### Finding the pressure at which AlGa3B2N6 (Amm2) reaches a target minimum direct gap

The question is at which pressure the minimum direct gap of AlGa3B2N6 (Amm2) reaches 3.33 eV, within 0.01 eV. This can be answered with calculations using HSE06@PBE in GPAW. Before these calculations, the structures had been relaxed with a different method, rev-vdW-DF2. Runs can be set up at 0, 0.5, 1 and 2 GPa, but not at any setting other than these.

I started at 0 GPa, which gives 3.31 eV.

The first run used a setting at one end of the range, and its value came out too low. That leaves only the settings on one side, so the next run uses 0.5 GPa. It gives 3.33 eV.

That falls within the tolerance around the target, which ends the search.